Crystals of three elements screened for a wanted band gap

The aim was to find, among 12 crystals of three elements, a crystal with a band gap of 0.675 eV within 0.090 eV. Calculations used r2SCAN in GPAW, one candidate after another. The crystal structures had been relaxed beforehand with PBEsol.

The table gives the mean atomic mass, known beforehand for all candidates.

```
candidate          mean atomic mass (u)
AlB3P4 (P-4m2)                     22.9
Sc2InN3 (I4/mmm)                   41.1
Ga3Au2Pt (C2)                     133.0
VBO4 (I-4)                         21.0
Cs2HgTe2 (Pbam)                   144.3
Mn2SbAs (P-6m2)                    76.6
InAgSe2 (R-3m)                     95.2
InBN2 (I-42d)                      38.4
Ga2SbP (P-4m2)                     73.0
FeNi2Te4 (spinel)                  97.7
InCuO2 (R-3m)                      52.6
AlGa2P3 (I-4m2)                    43.2
```

Among crystals of three elements, a higher mean atomic mass mostly goes with a smaller band gap, according to earlier results. This trend guided the search.

We began with InAgSe2, which gives 0.000 eV.

To raise the result, we chose Ga2SbP, whose mean atomic mass is lower (73.0 u). This gives 0.530 eV.

The result falls short of the target. InCuO2, with its lower mean atomic mass of 52.6 u, gives 0.720 eV.

The result is within the tolerance, so the search ends with this crystal after three runs.